This section follows a search among 10 crystals that contain tin for a shear modulus of 114.6 GPa, within 4.0 GPa, in which the candidates are calculated one at a time with MACE-MPA-0 in MACE 0.3.16. Previous calculations have already established the formation energy of the candidates, and these values are listed here.

```
candidate    structure  formation energy (eV/atom)
SiGe2SnO8         Cmmm                      -1.989
Ca12SiSn3O4      Im-3m                      -1.652
InCu3Ag2Sn2         Pm                       0.073
NaLaSn2O6         Pmm2                      -2.236
Zn3Al2SnO8          Cm                      -2.159
HfAl2SnO6       P4/mmm                      -2.596
SiSnSe4         P2_1/c                      -0.134
MoSn2           I4/mmm                       0.230
SiGeSn2           Pmm2                       0.120
Sc2SnPbO6          R-3                      -2.508
```

Earlier results for crystals that contain tin show that those with a higher formation energy mostly have a lower shear modulus. This guides the choice among the candidates.

Taking SiGeSn2 as the first candidate, we obtain a shear modulus of 16.2 GPa.

As the last result is too low, we move to HfAl2SnO6, whose formation energy is lower at -2.596 eV/atom, and obtain 113.5 GPa.

This is the crystal that was sought, and the search ends here.